This section identifies a crystal among 13 crystals of space group P4/mmm whose bulk modulus equals 124.3 GPa within 10.0 GPa. Each candidate is calculated in turn with LDA in SIESTA 5.4.2.

Earlier calculations provide the mean nearest-neighbour distance of each candidate, listed in the following table.

```
candidate  mean nearest-neighbour distance (Å)
LiInO                                   2.1270
HfTaSi2                                 2.5722
Al2NiCu                                 2.4722
Al2NiRh                                 2.4911
Mg2ZnCdO4                               2.1744
Li3Sb                                   2.9016
Y2PN                                    2.6106
ZrWC2                                   2.2167
HfTiC2                                  2.2173
Pb2TeSe                                 3.1266
ZnCdO2                                  2.2312
TaNbC2                                  2.2065
YSc2InN4                                2.2580
```

The choice of candidates follows a trend seen in earlier results for crystals of space group P4/mmm. In these, a larger mean nearest-neighbour distance usually comes with a lower bulk modulus.

Our first calculation, for ZrWC2, gives 323.0 GPa.

Since the result is too high, the next candidate has a larger mean nearest-neighbour distance. Li3Sb (2.9016 Å) gives 35.1 GPa.

From a straight line through the two most recent results, the target corresponds to a mean nearest-neighbour distance of about 2.6894 Å. The closest remaining crystal is Y2PN (2.6106 Å), with a result of 119.6 GPa.

With this result inside the tolerance, the search identifies this crystal and concludes after three runs.